Goal: find the share of W replaced by Mo at which WO3 (P6/mmm) has a maximum zone-centre vibration frequency of 937.7 cm⁻¹, within 4.0 cm⁻¹. We use PBE calculations in the unnamed plane-wave code. The data set covers 0, 33.3, 66.7 and 100 % and no other settings.

First run: at 100 %, 858.9 cm⁻¹. The first result, from an end setting, was too low. Settings on one side are all that is left. We try 66.7 % next. The result is 902.9 cm⁻¹. By a straight line through the last two points, the target lies at about 40 %. Nearest setting: 33.3 %. Result: 935.3 cm⁻¹. The target is met within the tolerance. The search ends after three runs.